Target mean nearest-neighbour distance: candidates from crystals of three elements

Which of these 9 crystals of three elements comes to a mean nearest-neighbour distance of 1.7841 Å within 0.0300 Å? Candidates are taken one at a time, with PET-OMat-S calculations in UPET 0.3.1. The mean atomic mass of every candidate is already known and is listed below.

```json
[
  {"candidate": "Ga5B2N7", "structure": "R3m", "mean atomic mass (u)": 33.4},
  {"candidate": "In2CS", "structure": "P3m1", "mean atomic mass (u)": 68.4},
  {"candidate": "ZnSiSb2", "structure": "I-42d", "mean atomic mass (u)": 84.2},
  {"candidate": "Ca2ZnBi2", "structure": "Ibam", "mean atomic mass (u)": 112.7},
  {"candidate": "Al3AsP2", "structure": "P-4m2", "mean atomic mass (u)": 36.3},
  {"candidate": "GaSbP2", "structure": "P-4m2", "mean atomic mass (u)": 63.4},
  {"candidate": "ZrTiO4", "structure": "I-4m2", "mean atomic mass (u)": 33.8},
  {"candidate": "Co2Ni2Cu", "structure": "R-3m", "mean atomic mass (u)": 59.8},
  {"candidate": "ZnFeSb2", "structure": "P-3m1", "mean atomic mass (u)": 91.2}
]
```

As a guide: in earlier results for crystals of three elements, a higher mean atomic mass usually came with a larger mean nearest-neighbour distance.

First up is ZrTiO4, which gives 2.0014 Å. Too high. Moving to a lower mean atomic mass, we try Ga5B2N7 (33.4 u), which gives 1.7878 Å. This crystal is the one sought, and the search ends.